The task is to find the biaxial strain in the (001) plane at which Mn6GaInC2 (P4/mmm) has a net spin moment per atom of 0.973 μB, to within 0.001 μB. Calculations with TPSS, run in VASP, are used for this. The structures were not relaxed with the method used here but were obtained earlier with PBE. Only the settings -3, -1.5, 0, +1.5 and +3 % can be computed.

A first calculation at +3 % gives 1.349 μB. An extreme setting was used first, and the value it produced is above the target. Because no setting lies further out, the search proceeds inward to 0 %, which gives 0.976 μB.

The last step went in the right direction but not far enough. The next run is at -1.5 %, further on, and gives 0.973 μB. This is within the tolerance, so the search ends.